Adjusting biaxial strain in the (100) plane to obtain a given minimum direct gap for Mg3Al2N4 (C2/c)

This section determines the biaxial strain in the (100) plane at which Mg3Al2N4 (C2/c) attains a minimum direct gap of 2.39 eV, within 0.01 eV, using PBE calculations carried out in VASP. Calculations are available at 0, +1, +2 and +3 % and at no other settings.

The first run, at 0 %, gives 2.68 eV.

Too high a value from the first run, made at the end of the available range, leaves only one direction open. The next run therefore uses +2 % and gives 2.49 eV.

Fitting a straight line to the last two runs gives an estimate of about +3.1 % for the target. With +3 % as the nearest available setting, the result is 2.39 eV.

That is close enough to the target of 2.39 eV, so no further run is needed.